Which of 13 crystals that contain copper had a mean nearest-neighbour distance of 1.9075 Å, within 0.0400 Å? The mean nearest-neighbour distance was calculated for one candidate at a time with r2SCAN in VASP 6.6.1. Before the search, the mean atomic mass was on hand for all candidates:

```
candidate             mean atomic mass (u)
InCu6Sn (P4/mmm)                      76.9
Mg3CuO4 (Pm-3m)                       25.1
CuPbSe2 (P4/mmm)                     107.2
InCuSnBi (P3m1)                      126.5
CsCuO (I4/mmm)                        70.8
ZnCu2SiSe4 (I-42m)                    67.1
NiCu2Ag (P4mm)                        73.4
CuAsO (Pnma)                          51.5
InCuSeS (I2_12_12_1)                  72.3
CsCu3S2 (P-3m1)                       64.6
LaYCu2Sb4 (P4mm)                     105.2
AlCuTe2 (Pmn2_1)                      86.4
Co2CuPtO4 (P2/c)                      55.1
```

This rule held for crystals that contain copper in earlier results: those with a higher mean atomic mass mostly had a larger mean nearest-neighbour distance. It shaped the order of the search.

InCuSnBi was calculated first. Its mean nearest-neighbour distance came to 2.7762 Å. Since the value was above the target, Co2CuPtO4 was tried next, with a lower mean atomic mass of 55.1 u. The result was 1.9057 Å. This was the crystal in question, since its value lay within the tolerance of the target.